**A target band gap among crystals of three elements**

Among 9 crystals of three elements, I looked for one with a band gap of 0.961 eV, give or take 0.100 eV. Each candidate was calculated separately with r2SCAN in VASP. Before these calculations, the structures had been relaxed with PBE, which is another method.

For each candidate, the mean atomic mass is already available:

```
candidate         mean atomic mass (u)
MnFe6Pt (Cmmm)                      73
YIn2N3 (Immm)                       60
FeNi2Rh (P3m1)                      69
Li2FeTe2 (P-4m2)                    65
Na3Ag2Cl5 (C2/m)                    46
TaNbRu2 (P4/mmm)                   119
Sc3InN4 (Fmmm)                      38
Ta2WMo3 (Amm2)                     139
Y3ScO6 (R3)                         41
```

Among crystals of three elements, the earlier data show mean atomic mass and band gap mostly moving in opposite directions: a higher mean atomic mass usually means a smaller band gap. The choice of candidates follows that.

Starting with MnFe6Pt, the calculated band gap is 0.000 eV. Since the result is below the target, I picked a crystal with a lower mean atomic mass, YIn2N3 with 60 u, and got 0.750 eV. Too low means going to a lower mean atomic mass. For Na3Ag2Cl5 (mean atomic mass 46 u) the result is 3.046 eV. After three runs, I have to report that the search came up empty. The results and the search rule both point to a mean atomic mass somewhere between 46 u and 60 u, and there's no untried candidate in that interval. YIn2N3's value of 0.750 eV was the nearest we got.